**Finding the right density among crystals of space group P-62m that contain molybdenum**

This section looks for a crystal among 8 crystals of space group P-62m that contain molybdenum whose density is 10.23 g/cm³, give or take 0.30 g/cm³. Candidates are calculated one by one with PBE in the unnamed code. We already know the mean atomic mass of each candidate, collected in the table below.

```
candidate	mean atomic mass (u)
MoTe5	122.3
Ru5Mo	100.2
Nb2MoN3	54.0
MoSe3	83.2
Ru2Mo	99.4
Mo4C3	60.0
MoS3	48.0
RhMo5	97.1
```

The choice is guided by earlier results for crystals of space group P-62m that contain molybdenum: those whose mean atomic mass is higher mostly have a density that is higher. We begin with Ru2Mo, whose density comes out as 11.43 g/cm³. With the result above the target, we try MoSe3, whose mean atomic mass of 83.2 u is lower. Its result is 4.74 g/cm³. A linear estimate through the two most recent results gives a mean atomic mass of about 96.5 u. Of the candidates still available, RhMo5 lies nearest at 97.1 u, and its result is 10.35 g/cm³. That settles it: this is the crystal the search set out to find.